### Dependence of the minimum direct gap of GaN (zinc blende) on biaxial strain in the (001) plane

Target: a minimum direct gap of 1.88 eV ± 0.02 eV for GaN (zinc blende). Setting varied: biaxial strain in the (001) plane. Method: LDA in SIESTA. Runs are available only at -2.4, -1.2, 0, +1.2 and +2.4 %.

The first run, at -2.4 %, gives 2.08 eV. With the first run at an end of the range and its result too high, the remaining candidates lie on one side. -1.2 % is run next and gives 2.05 eV. The change was in the right direction but too small. Going further, to 0 %, gives 2.02 eV. The last step went the right way but not far enough, so the next run is at +2.4 %. It gives 1.72 eV. From the last two runs, a straight line places the target at roughly +1.1 %, so the nearest available setting, +1.2 %, is run next and gives 1.87 eV. The value falls inside the tolerance, and the search ends here.